Strain along [1-100] under uniaxial stress as a control on the transverse strain of InGe2SbTe5 (P3m1)

Which strain along [1-100] under uniaxial stress gives InGe2SbTe5 (P3m1) a transverse strain of 0.541 %, within 0.100 %, is the question here, and calculations with rVV10 in the unnamed code settle it. Only the settings -3, -1.5, +1.5 and +3 % enter the calculations, so the answer must come from among them.

Starting at -3 %, we find 1.122 %. The current result is too high, and a crystal that is stretched in one direction usually shrinks across it. The next run therefore uses +1.5 % and yields -0.516 %.

The two most recent runs define a straight line that meets the target at about -1.4 %. The run at -1.5 %, the nearest available setting, gives 0.552 %. With this result inside the tolerance, the search concludes.